We want to find the pressure at which V (bcc) has a Fermi velocity of 4.107 ×10⁵ m/s, within 0.007 ×10⁵ m/s. The runs are done with PBEsol in GPAW 26.7.0. Keep in mind that calculations are available only at 0, 1.5, 3 and 6 GPa, so the answer has to be one of these settings.

We start at 0 GPa and obtain 4.039 ×10⁵ m/s. A value that is too low at an extreme setting leaves only one direction open. Accordingly, 1.5 GPa was examined next, and it gave 4.073 ×10⁵ m/s. Fitting a straight line to the last two results suggests 3.0 GPa. Rounding to the nearest available setting, we run 3 GPa and get 4.106 ×10⁵ m/s. The target is met within the tolerance, and the search is complete.